### Which crystal fits? A target formation energy among crystals of space group Imma

There are 9 crystals of space group Imma to choose from. We look for one with a formation energy of -1.5813 eV/atom, within 0.1000 eV/atom. The formation energy is calculated with PBEsol in VASP, one candidate at a time. We start from known values. The table shows the mean nearest-neighbour distance of each candidate, taken from earlier calculations.

| candidate | mean nearest-neighbour distance (Å) |
|---|---|
| YAlO3 | 1.955 |
| SrNiPt | 2.786 |
| YAlSe3 | 2.590 |
| YAlS3 | 2.449 |
| CeFeRu | 2.607 |
| CoIrW | 2.515 |
| GaBiO3 | 2.069 |
| MgTiO3 | 1.960 |
| CoCu | 2.478 |

We know something about crystals of space group Imma from earlier results. Their mean nearest-neighbour distance and formation energy mostly rise together. So a candidate with a larger mean nearest-neighbour distance likely has a higher formation energy.

We begin with CoIrW, which gives 0.0349 eV/atom. This is too high. So we pick a crystal with a smaller mean nearest-neighbour distance: GaBiO3, with 2.069 Å. It gives -1.5776 eV/atom. This is the crystal we were looking for. The search stops here.